## Matching a wanted transverse speed of sound across crystals that contain platinum

Which of 9 crystals that contain platinum has a transverse speed of sound of 2.4 km/s within 0.1 km/s? Transverse speed of sound is calculated one candidate at a time with rev-vdW-DF2 in CP2K 2026.2.

Known mean nearest-neighbour distances of the candidates, taken from earlier calculations, are listed below.

```
candidate,structure,mean nearest-neighbour distance (Å)
PtAs2,Pa-3,2.4867
Ag3Pt,Cu3Au type,2.8843
AgPt,P4/mmm,2.7760
PtPb,NiAs type,2.8434
AgPt3,Cu3Au type,2.8169
PtSi2,Pnnm,2.3976
Cu3Pt,Cu3Au type,2.6353
PtGe2,Pnnm,2.5356
ScPt,CsCl type,2.8428
```

Among crystals that contain platinum, those with a larger mean nearest-neighbour distance have mostly had a lower transverse speed of sound in earlier results, which guides the search.

1. PtSi2 first. Its transverse speed of sound comes out as 2.9 km/s.
2. The value is above the target, so the next candidate has a larger mean nearest-neighbour distance. This is AgPt (2.7760 Å), which gives 1.7 km/s.
3. By a straight line through the last two results, the target lies near a mean nearest-neighbour distance of 2.5553 Å. PtGe2, at 2.5356 Å, comes nearest and gives 2.2 km/s.
4. A straight line through the last two results gives a mean nearest-neighbour distance of about 2.4394 Å. The nearest candidate left, PtAs2 with 2.4867 Å, gives 2.9 km/s.

After four runs, the search stops without a result. Its rule and the values found so far call for a mean nearest-neighbour distance between 2.4867 Å and 2.5356 Å, and no candidate left to try lies in that range. The closest value, 2.2 km/s, belongs to PtGe2.